**Finding the biaxial strain in the (100) plane that gives Al8Te2Se3S3 (Cm) a target density**

The aim of this search is to find the biaxial strain in the (100) plane at which the density of Al8Te2Se3S3 (Cm) reaches 3.346 g/cm³, within 0.005 g/cm³. Each run is a rev-vdW-DF2 calculation in VASP 6.6.1. No run can be made at settings other than -2.25, -1.5, -0.75 and 0 %.

At -0.75 %, the first calculation gives 3.311 g/cm³. A result that is too low can be corrected with a known relation, namely that stretching a crystal usually lowers its density. Following it, the search continues at -1.5 %, which gives 3.347 g/cm³. This value matches 3.346 g/cm³ within the tolerance, which ends the search. An interpolation between the runs puts the point of exactly 3.346 g/cm³ at about -1.479 %.